### Hunting through crystals that contain carbon for a target transverse speed of sound

Using PET-MAD-S 1.6 in UPET, I searched 13 crystals that contain carbon for a transverse speed of sound of 2.48 km/s, within 0.10 km/s, one calculation at a time.

The table gives the mean atomic mass of each candidate, which I knew beforehand:

```
candidate    structure  mean atomic mass (u)
Ag3TeC3S2N3         Cm                 49.45
Ti2Si3C5           R3m                 24.00
HfNb2MoC4         C2/m                 63.54
Hf5CN4            C2/m                 96.05
Hf2SiC          Pmn2_1                 99.27
HfTaC2              Pm                 95.87
ZrHf2AsC           R3m                107.03
TaNb2CN2            C2                 67.80
ZrHf2WC4          C2/m                 85.01
Hf2TaSi3C6        P3m1                 57.85
Hf2TaCN2            Pm                 96.33
Si3C              P3m1                 24.07
Ta2Nb2CN3         Cmmm                 75.22
```

Among crystals that contain carbon, earlier results suggest that a higher mean atomic mass mostly goes with a lower transverse speed of sound. That gave me a way to choose.

I began with Hf5CN4 and got 3.29 km/s. Since the value is too high, I chose ZrHf2AsC, with a mean atomic mass of 107.03 u, which is higher. The result is 2.52 km/s. That meets the target of 2.48 km/s, so this crystal is the one.